## Searching crystals that contain silicon for a target minimum direct gap

The task is to identify which of 10 crystals that contain silicon reaches a minimum direct gap of 0.92 eV within 0.20 eV. Calculations with WC in Elk treat one candidate at a time. Structural relaxation preceded these calculations and was performed with r2SCAN.

The table below lists each candidate together with its mean atomic mass, which is known beforehand.

| candidate | structure | mean atomic mass (u) |
|---|---|---|
| ZnSiN2 | R-3m | 30.37 |
| Ru4Si3Ge | R3 | 70.15 |
| SiC | zinc blende | 20.05 |
| MgSiSe3 | R-3 | 57.86 |
| Si2GeC | I-42d | 35.20 |
| CuSiSbS | R3m | 61.36 |
| SiSn | zinc blende | 73.40 |
| CuSiAsS | R3m | 49.65 |
| SiO2 | rutile | 20.03 |
| SiS2 | I-42d | 30.74 |

Among crystals that contain silicon, a higher mean atomic mass mostly goes with a smaller value of minimum direct gap, according to earlier results. The search makes use of this.

For SiC, the first candidate, the calculation gives 4.48 eV. The result lies above the target. The search therefore moves to MgSiSe3, whose mean atomic mass is higher at 57.86 u, and obtains 1.00 eV. This is the crystal that was looked for, and the search ends.